Take 8 crystals that contain gallium. We look for a band gap of 3.2 eV, with a tolerance of 0.2 eV. We calculate one crystal after another with QSGW in VASP. The atoms were not relaxed in these runs. That step had been done before, with r2SCAN. One thing is known in advance: the mean atomic mass. This table gives it for each candidate.

<table>
<tr><th>candidate</th><th>structure</th><th>mean atomic mass (u)</th></tr>
<tr><td>LiGaSeS</td><td>I2_12_12_1</td><td>46.92</td></tr>
<tr><td>NbGaPt</td><td>half-Heusler</td><td>119.24</td></tr>
<tr><td>AlGa2Ag3O6</td><td>C2/m</td><td>48.84</td></tr>
<tr><td>La2AlGaO6</td><td>R-3</td><td>47.05</td></tr>
<tr><td>GaAlAs2</td><td>P3m1</td><td>61.64</td></tr>
<tr><td>Mg2Al3GaO8</td><td>R-3m</td><td>23.38</td></tr>
<tr><td>LiGaS2</td><td>I-42d</td><td>35.20</td></tr>
<tr><td>Mg2AlGa3O8</td><td>R-3m</td><td>29.48</td></tr>
</table>

Among crystals that contain gallium, earlier results link the two properties. A higher mean atomic mass mostly comes with a smaller band gap. That guides the next choice. The first candidate is GaAlAs2. Its band gap comes out at 2.1 eV. Too low. We move to La2AlGaO6, whose mean atomic mass is lower at 47.05 u. That gives 6.9 eV. Use the last two results for a linear estimate. It gives a mean atomic mass near 58.30 u. The best match left is AlGa2Ag3O6, at 48.84 u, which gives 3.1 eV. This meets 3.2 eV within the tolerance. So the search has found its crystal.